**Finding the biaxial strain in the (001) plane that gives ZrTiSi2Ge2 (F222) a chosen density**

Which biaxial strain in the (001) plane gives ZrTiSi2Ge2 (F222) a density of 5.822 g/cm³, within 0.010 g/cm³? We answer this with PBE calculations in VASP. Runs are available at -1.5, -0.75, 0, +0.75 and +1.5 % and at no other setting, so the answer must be one of these.

At 0 %, our first run yields 5.746 g/cm³. The last value is too low, and stretching a crystal usually lowers its density. So we step to -1.5 %, where the calculation returns 5.896 g/cm³. A straight line through the last two runs reaches the target at about -0.76 %. The nearest available setting is -0.75 %, which gives 5.820 g/cm³. That value lies close enough to the target, 5.822 g/cm³, and we stop after three runs.